The aim here is to find the biaxial strain in the (0001) plane at which the mean nearest-neighbour distance of LaAlH6 (R-3m) comes to 1.821 Å, within 0.001 Å. Each step is a PBEsol calculation run in GPAW 26.7.0. Since calculations could be done at -0.5, 0, +0.5 and +1 % only, the question must be answered among these values.

A first calculation at 0 % yields 1.817 Å.

With the value too low, the relevant fact is that stretching a crystal usually moves its atoms apart. Accordingly the next run uses +0.5 %, giving 1.821 Å.

This lies within the tolerance, so 1.821 Å counts as reached after two runs in total.